The question is at which share of Al replaced by In the density of AlSb (zinc blende) reaches 5.1 g/cm³, within 0.1 g/cm³. Calculations with PBE in SIESTA 5.4.2 answer it. The available runs are limited to 0, 25, 50 and 75 %.

Starting at 50 %, the value is 4.8 g/cm³. This lies below the target. To find the direction, a second run is made at 0 %. The result is 4.0 g/cm³. A straight line through the last two runs reaches the target at about 69 %. The nearest setting available is 75 %. It gives 5.1 g/cm³. This result, 5.1 g/cm³ at 75 %, meets the target of 5.1 g/cm³. The search needed three runs.